## Tuning the volume per atom of SrCaCd4Sb4 (P-3m1) by biaxial strain in the (0001) plane

Task: find the biaxial strain in the (0001) plane at which the volume per atom of SrCaCd4Sb4 (P-3m1) reaches 28.35 Å³, within 0.03 Å³. Calculations with PBEsol in Quantum ESPRESSO 7.5 answer this. The answer must come from runs at -1, -0.5, 0, +0.5 and +1 %, since these are the only settings that can be computed.

Run 1 is at 0 %: 28.71 Å³.

Stretching a crystal usually gives it more volume. As the value is too high, −1 % is the next setting to try. It gives 28.36 Å³.

With this result inside the tolerance, the search ends. It took two runs.